Using PBE in VASP, we calculate the minimum direct gap of 10 crystals of three elements one after the other until one of them comes within 0.1 eV of 3.2 eV. Earlier calculations provide the formation energy of every candidate, as summarized in the following table.

| candidate | structure | formation energy (eV/atom) |
|---|---|---|
| SrSnO3 | Cmcm | −2.172 |
| AlAgSe2 | I-42d | −0.623 |
| LiMgP | Pnma | −0.713 |
| CaZn5O6 | Cm | −1.646 |
| TaSbO5 | I4mm | −1.906 |
| HfSO | P2_13 | −2.568 |
| Al5GaP6 | P31m | −0.590 |
| Zr3HfC4 | P-43m | −0.323 |
| YScO3 | R3c | −3.549 |
| ScInO3 | C2/m | −2.486 |

In crystals of three elements, as earlier results show, the minimum direct gap mostly decreases as the formation energy becomes higher. This served as our guide in the search. We start with Zr3HfC4, which gives 0.5 eV. The last result falls short, so we go to ScInO3, where the formation energy is lower (−2.486 eV/atom). The calculation gives 2.8 eV. A straight-line estimate through the latest two results gives a formation energy of about −2.862 eV/atom. Of the candidates not yet calculated, HfSO lies nearest, at −2.568 eV/atom, and yields 3.6 eV. The search is stopped at this point. Taken together, the results and the search rule place the formation energy of the wanted crystal between −2.568 eV/atom and −2.486 eV/atom, with 3.2 eV as the aim. No untried candidate has a formation energy inside that interval. The nearest value we obtained was 3.6 eV, for HfSO.